Which of these 12 crystals that contain indium reaches a shear modulus of 22 GPa, within 2 GPa? We find out by running PBE in VASP on one candidate after another.

The table lists the mean nearest-neighbour distance of each candidate, as known from earlier calculations.

| candidate | structure | mean nearest-neighbour distance (Å) |
|---|---|---|
| InCuTe2 | P4/mmm | 2.94 |
| Mg3In | Cu3Au type | 3.18 |
| Na3In | Fm-3m | 3.39 |
| InTe | NiAs type | 3.16 |
| Sc2GaInN4 | P-42m | 2.06 |
| ScInO3 | R32 | 2.12 |
| Al2GaInSb4 | Cm | 2.71 |
| Al2GaInSb2As2 | Pm | 2.57 |
| Sc2Al2InN5 | C2/m | 2.13 |
| NaInO | P4/mmm | 2.31 |
| Sc5InN6 | R32 | 2.16 |
| ScAlIn2O6 | P-6m2 | 2.02 |

Earlier results give a guide for crystals that contain indium: when the mean nearest-neighbour distance is larger, the shear modulus is mostly lower.

Our first calculation, for ScInO3, gives 67 GPa. Too high, so we move to a larger mean nearest-neighbour distance and try Al2GaInSb4 (2.71 Å), which gives 26 GPa. That is too high, so next we take a crystal with a larger mean nearest-neighbour distance: InCuTe2, whose mean nearest-neighbour distance is 2.94 Å. It gives 26 GPa. Above the target, so we choose InTe, whose mean nearest-neighbour distance of 3.16 Å is larger, and obtain 21 GPa. That matches 22 GPa within the tolerance, so this crystal is our answer.